Screening of crystals of space group R-3m for shear modulus

This memo describes a search among 15 crystals of space group R-3m for one with a shear modulus of 145.0 GPa, within 6.0 GPa. Candidates are calculated one by one with PET-MAD-S 1.6 in UPET.

For each candidate, the volume per atom is already known from previous calculations and is listed below.

| candidate | volume per atom (Å³) |
|---|---|
| Ba4CdHgSn2 | 37.7 |
| Cs2Cd2Br3Cl3 | 31.4 |
| Hg2SeS | 22.5 |
| Zr4VC5 | 12.3 |
| Y2Sc5N7 | 12.2 |
| MgSiAs2 | 18.8 |
| NaSbF4 | 14.1 |
| Al4GaN5 | 8.5 |
| Sr2NF | 19.1 |
| ScTiN2 | 10.4 |
| Al4CuPt | 16.7 |
| Ba2AuClO2 | 26.2 |
| Ta2AlC | 14.3 |
| SnPb6Se7 | 29.3 |
| Ti6NbN7 | 9.7 |

Among crystals of space group R-3m, a larger volume per atom has in earlier results mostly gone with a lower shear modulus. The choice of candidates is guided accordingly. The search begins with Ba4CdHgSn2. Its shear modulus is calculated as 17.2 GPa. The result lies below the target, so Sr2NF is taken next because of its smaller volume per atom of 19.1 Å³. It gives 41.4 GPa. Since the result falls short of the target, the next candidate should have a smaller volume per atom. This is Al4GaN5 (8.5 Å³), which gives 189.1 GPa. Using a linear estimate from the last two results, the target corresponds to a volume per atom of about 11.7 Å³. Y2Sc5N7 is closest with 12.2 Å³, and its calculation yields 147.3 GPa. The target is met by Y2Sc5N7, at 147.3 GPa. In total, four runs were required.